Nb2Pd3S8 (Pbam) and its density: a scan of biaxial strain in the (001) plane

At which biaxial strain in the (001) plane does the density of Nb2Pd3S8 (Pbam) come to 4.60 g/cm³, within 0.01 g/cm³? Calculations with PBE, run in the unnamed plane-wave code, are used to find out. Results can only be obtained for -2.25, -1.5, -0.75 and 0 %.

Starting at 0 %, the result is 4.52 g/cm³. At this stage the result is too low. It is known that stretching a crystal usually lowers its density, so the search moved to −1.5 %, which gave 4.64 g/cm³.

The last two runs, joined by a straight line, reach the target at approximately −1.00 %. The next run is therefore at −0.75 %, which gives 4.58 g/cm³. The search ends without a match. Settings −1.5 % and −0.75 % are neighbours whose results bracket 4.60 g/cm³, yet both fall outside the tolerance. Of the two, −0.75 % comes closest at 4.58 g/cm³. Linear interpolation puts the target at roughly −1.00 %.